Determination of the strain along [11-20] under uniaxial stress that yields a target band gap in AlN (wurtzite)

We determine the strain along [11-20] under uniaxial stress at which the band gap of AlN (wurtzite) reaches 5.31 eV to within 0.01 eV, using HSE06 calculations performed with VASP. All calculations were performed on structures previously relaxed at the PBEsol level. In the present work, only the settings 0, +1, +2 and +3 % were accessible to calculation.

A first calculation is made at 0 %, giving 5.54 eV.

A result that is too high at the outermost setting leaves only one direction open. The subsequent run therefore used +2 %, for which the value was 5.38 eV.

A linear estimate from the last two runs gives about +2.9 %. The nearest setting that can be used is +3 %, yielding 5.31 eV.

The result agrees with the target of 5.31 eV within the tolerance, which concludes the search.